In this example we wanted to know at which biaxial strain in the (001) plane the density of AlGa2Sb3 (C2/m) reached 6.62 g/cm³, within 0.02 g/cm³. We answered this with PBEsol calculations in VASP 6.6.1. We restricted ourselves to -2, -1, 0, +1 and +2 %, because no calculations could be carried out at any other setting.

The first run, at 0 %, gave 6.50 g/cm³. At this point the value was too low. We knew that stretching a crystal usually lowers its density, so we chose -2 % as the next setting, on the side that this pointed to. It gave 6.68 g/cm³. The last two runs defined a straight line, which met the target at about -1.3 %. We chose -1 % as the nearest setting, and it gave 6.59 g/cm³. We had run out of settings to try. The two neighbouring settings -2 % and -1 % bracketed the target of 6.62 g/cm³, yet both missed the tolerance. Of the two, -1 % came closer, giving 6.59 g/cm³. A linear estimate between them put the target at roughly -1.3 %.